The task is to find, among 11 films that contain copper, a crystal whose ionisation energy is 5.26 eV within 0.03 eV. Calculations with PBE+D3(BJ) in CP2K treat one candidate after another. A relaxation with PBEsol preceded these calculations and fixed the structures. For each candidate, the band gap is already known from previous calculations:

| candidate | crystal structure | film | band gap (eV) |
|---|---|---|---|
| GaCuSe2(110) | I-42d | 7.9 Å | 1.185 |
| CuCl(11-20) | wurtzite | 7.5 Å | 1.365 |
| GaCuO2(11-20) | P6_3/mmc | 4.5 Å | 0.557 |
| GaCu2BS4(100) | I-4 | 7.6 Å | 1.203 |
| AlCuSe2(110) | I-42d | 5.9 Å | 0.661 |
| CuAgBr2(11-20) | R3m | 8.1 Å | 1.013 |
| Mg5Zn3Cu2O10(11-20) | – | 8 Å, Cu at the surface | 1.308 |
| InCuSe2(11-20) | P3m1 | 6.1 Å | 0.575 |
| CuAsS(010) | Pnma | 5.6 Å | 0.897 |
| CuSbS2(100) | Pnma | 6.0 Å | 0.286 |
| In2CuAuO4(010) | C2/m | 5.0 Å | 0.161 |

Within films that contain copper, earlier results link a larger band gap to a higher ionisation energy in most cases. This points the search to the next candidate.

The calculation for InCuSe2(11-20), the first candidate, gives 5.02 eV.

The result is below the target. We turn to CuAsS(010), whose band gap is larger at 0.897 eV, and obtain 4.94 eV.

Against the rule of thumb, CuAsS(010) lies further from the target. Other factors than the band gap play a part, and we go on. To raise the result, we choose CuCl(11-20), whose band gap of 1.365 eV is larger. The calculation gives 5.28 eV.

The search stops here, since this crystal meets the requirement. It took three runs.